### Locating a wanted volume per atom among crystals that contain oxygen

Among 10 crystals that contain oxygen, the search is for a crystal with a volume per atom of 17.64 Å³, within 0.30 Å³, and the candidates are taken one by one and calculated with CHGNet 0.3.0 using the chgnet package.

Each candidate's mean atomic mass is available beforehand and is given in the following table.

```
candidate           mean atomic mass (u)
NaInO (P4/mmm)                        51
HfSi3O8 (P3)                          33
TiO2 (P2_1/c)                         27
Al2O3 (Pna2_1)                        20
LiMg6GaO8 (P4/mmm)                    22
SiGe3O8 (Cmmm)                        31
Ca2TiSnO6 (P4/mmm)                    34
TiNbV2O8 (Cmmm)                       31
ScNbO4 (P-4m2)                        34
HfTi2VO8 (Pmmm)                       38
```

Previous results for crystals that contain oxygen suggest a common trend: where the mean atomic mass is higher, the volume per atom is mostly larger as well, and the search draws on this.

The first candidate is TiNbV2O8, and its volume per atom is calculated to be 11.00 Å³.

Since this is too low, a crystal with a higher mean atomic mass is taken next: NaInO, with a mean atomic mass of 51 u, which gives 17.71 Å³.

This crystal thus meets the target of 17.64 Å³, which concludes the search.